Computational screening of crystals that contain selenium by volume per atom

One at a time, 11 crystals that contain selenium are calculated with LAK in VASP 6.6.1 until one gives a volume per atom of 25.1 Å³ within 0.5 Å³. Each candidate's mean atomic mass, available beforehand, is tabulated below.

```
candidate          structure  mean atomic mass (u)
SrHfSe3     cubic perovskite                   101
Mg6Te5Se                C2/m                    72
Pb2TeSe               P4/mmm                   155
Mg3Cd3SeS5              P31m                    54
Mg5Te3Se2              I-4m2                    66
NaAsSe2                  R3m                    64
CdHg3Se4                 R3m                   129
Pb2SeS                  Pmmm                   131
Rb2Se           antifluorite                    83
Zn2SeS                 P-4m2                    60
Sc2AsSe                 R-3m                    61
```

Within crystals that contain selenium, previous results link a higher mean atomic mass mostly to a larger volume per atom. The next candidate is chosen with this in mind.

The first candidate, Mg6Te5Se, gives a volume per atom of 26.0 Å³.

Since the value is too high, Mg5Te3Se2 is tried next, having a lower mean atomic mass of 66 u. It yields 31.2 Å³.

Against expectation, Mg5Te3Se2 moves the result away from the target, so more than mean atomic mass is at work. The search proceeds. Next is Mg3Cd3SeS5, whose mean atomic mass of 54 u is lower. Its result is 25.2 Å³.

With this, the crystal sought is found after three runs.